**Setting the shortest interatomic distance of Rh2Ge (Pnma) through the pressure**

At which pressure does the shortest interatomic distance of Rh2Ge (Pnma) reach 2.410 Å, within 0.008 Å? PBE calculations in the unnamed plane-wave code answer this. Calculations are available only at the following settings: -2, -1, 0, 3, 7, 15, 30, 50, 75 and 100 GPa.

The search begins at 0 GPa, with a result of 2.496 Å. Because pressure usually brings the atoms closer together and the value so far is too high, 15 GPa is the setting to try next. It gives 2.464 Å.

The last two runs, joined by a straight line, meet the target at about 40.3 GPa. The run at 50 GPa, the nearest available, gives 2.408 Å. The target of 2.410 Å is thus met within the tolerance, and the search stops here.

The following table gives every run in order of execution.

```
pressure (GPa)  shortest distance (Å)
0                               2.496
15                              2.464
50                              2.408
```